For InN (rock salt), we search for the biaxial strain in the (001) plane that brings the maximum zone-centre phonon frequency without LO shift to 293 cm⁻¹ within 4 cm⁻¹. Each run is a MACE-MPA-0 calculation in MACE. For this question the available settings are 0, +0.8, +1.6 and +2.4 %. Intermediate values cannot be run.

At 0 %, the first calculation gives 212 cm⁻¹. Since the first run, at the very edge of the range, fell short of the target, the search could only move one way. The run at +0.8 % followed and returned 242 cm⁻¹. From the last two runs, a linear estimate gives about +2.16 %. At +2.4 %, the nearest available setting, the result is 293 cm⁻¹. With this result inside the tolerance, the search is complete. It took three runs in total.